Biaxial strain in the (010) plane required for a chosen minimum direct gap in LiC (Immm)

At what biaxial strain in the (010) plane does the minimum direct gap of LiC (Immm) reach 3.111 eV, within 0.010 eV? We answer this with PBEsol+D3(BJ) calculations in SIESTA. Only 0, +1, +2 and +3 % can be used as settings for the runs.

A first calculation at 0 % yields 2.963 eV. Starting from an extreme setting gave a value below the target. That leaves only the settings on one side, and +2 % comes next, at 3.106 eV. That falls within the tolerance, which ends the search after two runs.